### Which share of P replaced by As brings AlP (zinc blende) to the wanted density

To find the share of P replaced by As at which the density of AlP (zinc blende) comes to 3.11 g/cm³ (within 0.07 g/cm³), I did a series of revPBE+D3(BJ) calculations with VASP 6.6.1. Keep in mind that the calculations can only be done at 0, 25, 50, 75 and 100 %.

First I tried 25 % and got 2.80 g/cm³. The value was below the target, so I added a run at 0 % to see the direction. That gave 2.42 g/cm³. Going by a straight line through the last two points, about 45 % should hit the target. The nearest setting, 50 %, gave 3.15 g/cm³. Since that falls inside the tolerance, no further runs were needed. In total it took three runs.